The question was which of 10 crystals of space group C2/m had a formation energy of -1.1989 eV/atom, within 0.0600 eV/atom. We calculated the formation energy one candidate at a time, with MACE-MPA-0 in MACE.

The table below lists the known mean atomic mass of each candidate.

| candidate | mean atomic mass (u) |
|---|---|
| Ga2In3Te3Se2 | 102.46 |
| Sr4ScNbSe8 | 80.01 |
| Ca4RhIrO8 | 41.67 |
| Cu5PtSn6 | 102.09 |
| Zn2Sn3O8 | 47.30 |
| Sb4PClO4 | 61.75 |
| LiPbIO | 89.26 |
| YCu3Au2O6 | 64.12 |
| CoPt | 127.01 |
| W6Mo | 171.28 |

The choice followed earlier results for crystals of space group C2/m. In these, the formation energy was mostly higher where the mean atomic mass was higher. A first calculation on YCu3Au2O6 gave a formation energy of -0.9662 eV/atom. This was too high. We picked Zn2Sn3O8, with a lower mean atomic mass of 47.30 u. The result was -1.6629 eV/atom. From the last two results, a straight line pointed to a mean atomic mass near 58.50 u. We took Sb4PClO4, whose mean atomic mass was 61.75 u. It gave -0.9907 eV/atom. The search ended without a match. The results so far and the search rule put the wanted mean atomic mass between 47.30 u and 61.75 u. No untried candidate lay in that range. The closest result was that of Sb4PClO4, at -0.9907 eV/atom.